We are given 11 crystals that contain vanadium and need one with a formation energy of −0.46 eV/atom, to within 0.08 eV/atom. Candidates are calculated one by one using AM05 in SIESTA 5.4.2. For each candidate, the mean nearest-neighbour distance from earlier calculations is listed here.

| candidate | structure | mean nearest-neighbour distance (Å) |
|---|---|---|
| VAl3 | I4/mmm | 2.64 |
| VTe | Cmcm | 2.79 |
| HfTa2NbV2C4 | Pm | 2.13 |
| NbVZnCdO7 | P1 | 1.83 |
| VCrP8 | C2 | 2.23 |
| TaNb2VN4 | Pmm2 | 2.16 |
| Ti3V3Si2C4 | P3m1 | 2.15 |
| VGeSn | Fdd2 | 2.68 |
| TiVSi2Ge2 | F222 | 2.54 |
| ScV2BrN2 | P-6m2 | 2.09 |
| V3SnO8 | Immm | 1.93 |

Earlier results for crystals that contain vanadium show that those with a larger mean nearest-neighbour distance mostly have a higher formation energy. This guides the choice of the next candidate. For ScV2BrN2, the first candidate, the result is −1.11 eV/atom. Too low, then. Next is TiVSi2Ge2, whose mean nearest-neighbour distance of 2.54 Å is larger, and it yields −0.49 eV/atom. Since this crystal meets the target, the search is complete after two runs.